This section searches 11 crystals of space group P3m1 for one with a maximum zone-centre phonon frequency without LO shift of 163.1 cm⁻¹, to within 20.0 cm⁻¹. Candidates are calculated one at a time with SevenNet-0 in SevenNet.

The bulk modulus of each candidate, known from earlier calculations, is listed in the table below.

| candidate | bulk modulus (GPa) |
|---|---|
| GaInSb2 | 36 |
| NiPdSi | 134 |
| AlCoNi | 162 |
| ZnCd2HgSe4 | 45 |
| Mg5HgSe2S4 | 48 |
| HfSi3C4 | 206 |
| Zn3HgO4 | 114 |
| Al3P2N | 105 |
| Ti2NbAlC2 | 167 |
| CrMoN2 | 311 |
| MnCo9PtRu | 208 |

The choice was guided by a trend seen in earlier results for crystals of space group P3m1, namely that a higher bulk modulus mostly comes with a higher maximum zone-centre phonon frequency without LO shift.

The first calculation is made for Mg5HgSe2S4 and gives 337.4 cm⁻¹. As this is above the target, the next candidate is GaInSb2, whose bulk modulus of 36 GPa is lower. Its calculation yields 171.2 cm⁻¹. The result agrees with the target of 163.1 cm⁻¹ within the tolerance, and the search among the crystals ends here.